Using r2SCAN in VASP, we search for the share of K replaced by Cs that gives K2PO3F (Pnma) a lattice parameter b of 6.37 Å, within 0.02 Å. The choice is limited to 0, 50, 75 and 100 %, because runs were possible only at these settings.

The search begins at 50 %, and the result there is 6.13 Å.
The value is too low. Since a single run does not show the direction, a second run follows at 0 %, giving 5.93 Å.
The value moved further from the target, so 100 %, on the opposite side, is tried next and gives 6.37 Å.
The result lies close enough to 6.37 Å to count as a match, and the search stopped here.